Search among crystals that contain strontium for a target formation energy

Which of 14 crystals that contain strontium has a formation energy of -2.5197 eV/atom, within 0.1000 eV/atom? The formation energy is calculated with PBE in GPAW 26.7.0, one candidate at a time.

The table below lists the volume per atom for each candidate, taken from earlier calculations.

```
candidate     structure  volume per atom (Å³)
BaSrTi2O6            Pm                  12.9
SrZrTiPbO6         Pmm2                  13.8
Ba2Sr2TeSe3      P4/mmm                  36.1
SrCaCu2Bi4         P4mm                  27.5
SrZrTe3        P6_3/mmc                  33.7
Sr2Si2GeO8         P4bm                  13.7
SrZrNi2Sb2          R3m                  22.5
CsSrI3               P1                  55.0
SrCuOF           P4/nmm                  14.0
BaSrIn4As4        P-3m1                  30.2
Sr2PtS2O2          Imm2                  19.2
Sr2Ca2AsPBr2     I4/mmm                  29.4
SrTi2Si2          P-3m1                  24.0
Sr2HfNbO6        P4/mmm                  13.9
```

The choice is guided by earlier results for crystals that contain strontium: in these, a larger volume per atom mostly accompanies a higher formation energy.

First, BaSrTi2O6 is calculated, giving -3.0928 eV/atom. Since the result is too low, Sr2PtS2O2 is chosen next for its larger volume per atom of 19.2 Å³. The result is -1.4013 eV/atom. Drawing a straight line through the two latest results gives a volume per atom of about 15.0 Å³. SrCuOF, with 14.0 Å³, is closest among those left and yields -1.9886 eV/atom. The value lies above the target. The next candidate has a smaller volume per atom: Sr2Si2GeO8, at 13.7 Å³, which gives -2.5738 eV/atom. The crystal therefore meets the requirement, and the search stops after four runs.